Which of the films that contain gallium comes closest to the wanted electron affinity

This search runs through 11 films that contain gallium to find an electron affinity of 3.93 eV, allowing 0.01 eV. Calculations with r2SCAN+rVV10 in VASP 6.6.1 are done for one crystal at a time. The structures used here are those obtained by relaxation with PBE. Values of the band gap from earlier calculations are given below for all candidates.

| candidate | crystal structure | film | band gap (eV) |
|---|---|---|---|
| Ga2SbP(11-20) | – | 8 Å, Sb at the surface | 1.479 |
| GaP(11-20) | – | 8 Å, P at the surface | 1.993 |
| GaAlSb2(11-20) | P3m1 | 11.0 Å | 1.148 |
| Ga5Sb3As2(11-20) | R3m | 8.5 Å | 0.935 |
| AlGaAsN(11-20) | R3m | 5.3 Å | 0.832 |
| Al5Ga3In2N10(11-20) | – | 8 Å, In at the surface | 1.561 |
| GaAlN2(11-20) | P3m1 | 9.5 Å | 2.607 |
| Al3GaSb3As(11-20) | R3m | 8.6 Å | 1.041 |
| AlGa2N3(11-20) | P3m1 | 6.4 Å | 2.115 |
| GaInSb2(11-20) | P3m1 | 9.1 Å | 1.109 |
| AlGa2Sb2As(010) | Imm2 | 8.6 Å | 0.951 |

Earlier results for films that contain gallium show that those with a larger band gap mostly have a smaller electron affinity. This guides the choice.

Starting with AlGa2Sb2As(010), the result is 3.97 eV. The result exceeds the target. The next candidate should have a larger band gap, and Al3GaSb3As(11-20), at 1.041 eV, is chosen. It yields 4.09 eV. The rule of thumb fails for Al3GaSb3As(11-20), whose result moved away from the target. The band gap is therefore only a partial guide, and the search continues. To bring the value down, a candidate with a larger band gap is taken: Ga2SbP(11-20), at 1.479 eV. The result is 3.74 eV. By a linear estimate from the last two results, the target corresponds to a band gap near 1.241 eV. GaAlSb2(11-20), with 1.148 eV, is the closest remaining candidate and gives 3.93 eV. The result matches the target of 3.93 eV within the tolerance. This crystal is the one looked for.